The task is to find the pressure at which NbC (rock salt) has a shear modulus of 139.40 GPa, to within 0.80 GPa. Calculations with PET-OMAD-S, run in UPET, are used for this. The setting can take only the values 0, 2, 4 and 6 GPa, and each run uses one of these.

Starting at 6 GPa, the calculation gives 145.14 GPa. An extreme setting was used first, and the value it produced is above the target. Because no setting lies further out, the search proceeds inward to 2 GPa, which gives 137.17 GPa. A straight line through the last two points puts the target near 3.1 GPa. We run at 4 GPa, the nearest available setting, and obtain 141.00 GPa. No setting meets the target. The target of 139.40 GPa lies between the results for 2 GPa and 4 GPa, which are neighbouring settings, but neither result is within the tolerance. The closest is 4 GPa, with 141.00 GPa. A straight line between the two results reaches 139.40 GPa at about 3.2 GPa.